The aim was to find the biaxial strain in the (001) plane for which the density of LaCo2Ge2 (I4/mmm) equals 7.782 g/cm³ to within 0.006 g/cm³. To this end, PBE calculations were run with VASP. For this search, computations are limited to the settings -2.25, -1.5, -0.75 and 0 %.

The search was started at -2.25 %. The result was 7.854 g/cm³.

So far the result is too high. It is known that stretching a crystal usually lowers its density. Accordingly, -0.75 % is chosen as the next setting, and 7.779 g/cm³ is obtained.

The target is reached at -0.75 %, with 7.779 g/cm³. The search was thus completed after two runs.